## Finding the thickness of a film with (10-10) faces that gives KTlCl2 (P-3m1) a chosen electron affinity

The goal is to find the thickness of a film with (10-10) faces that gives KTlCl2 (P-3m1) an electron affinity of 2.429 eV, within 0.004 eV. Calculations with PBEsol in GPAW 26.7.0 are used for this. Runs are possible only at the following settings: 3.7, 7.5, 11.2 and 15 Å.

The search begins at 15 Å. Here the result is 2.514 eV. A value above the target at the end of the range leaves only one direction open. The run with 11.2 Å comes next and gives 2.489 eV.

The last step went the right way but not far enough. The next run is therefore at 7.5 Å, further on. It gives 2.442 eV. The value moved toward the target, but it did not reach it. So I went further, to 3.7 Å. The result is 2.431 eV. The target of 2.429 eV is met within the tolerance. The search took four runs.